The search covers 13 crystals that contain oxygen, with the goal of a volume per atom of 15.8 Å³ to within 0.3 Å³. Candidates are calculated one by one with PET-OMat-S as implemented in UPET. The mean atomic mass of each candidate is already known and is listed in the table below.

| candidate | mean atomic mass (u) |
|---|---|
| ZrHf2SiO8 (Cmmm) | 50.4 |
| TaPb2BiO6 (Fm-3m) | 90.0 |
| Nb2ZnCdO7 (C2) | 43.2 |
| InHgO2 (R-3m) | 86.9 |
| LaNbSn2O6 (P4/mmm) | 56.5 |
| Na2CoPbO4 (C2/m) | 47.0 |
| Ca2ZnCoSi4O12 (C2) | 25.4 |
| BaCeO3 (Pnma) | 65.1 |
| TaNbO5 (I4mm) | 50.6 |
| WPb2O5 (Pnma) | 84.8 |
| BaCaHf2O6 (Fm-3m) | 63.0 |
| ZrHfO4 (P4/mmm) | 55.6 |
| Y2NiSiO6 (P4/mmm) | 36.1 |

For crystals that contain oxygen, earlier results show a general trend: where the mean atomic mass is higher, the volume per atom is mostly larger. This trend guides the choice. Starting with Ca2ZnCoSi4O12, the search obtains a volume per atom of 11.5 Å³. Since the result is below the target, a crystal with a higher mean atomic mass is chosen next. This is ZrHfO4, whose mean atomic mass is 55.6 u, and its result is 11.0 Å³. With ZrHfO4, the result moves away from the target rather than toward it. The mean atomic mass is evidently not all that counts, and further candidates are needed. Because the last result is too low, the search moves to a crystal with a higher mean atomic mass, namely TaPb2BiO6 (90.0 u). The result is 15.8 Å³. Since this result is within the tolerance of the target value, the search among the candidates is complete.